# Finding the strain along [001] under uniaxial stress that gives AlCu (P-1) the required uniaxial stress

We want the strain along [001] under uniaxial stress at which AlCu (P-1) has a uniaxial stress of -1.00 GPa, to within 0.10 GPa. The runs below use CHGNet 0.3.0 in the chgnet package. For this question, the choice is limited to -2, -1, +1 and +2 %, since those are the only settings at which runs are possible.

We start at -2 %. This gives -1.36 GPa.

At this point the result is too low. It is known that more stretching needs more tensile stress. Following that, the next run uses +1 %, and the value there is 0.39 GPa.

Drawing a straight line through the last two results, the target falls at about -1.4 %. The nearest setting we can use is -1 %. It gives -0.69 GPa.

The target of -1.00 GPa is bracketed by -2 % and -1 %, two neighbouring settings, and no available setting hits it within the tolerance. We report -1 % as the closest, at -0.69 GPa. Drawing a straight line between the two results gives a crossing at about -1.5 %.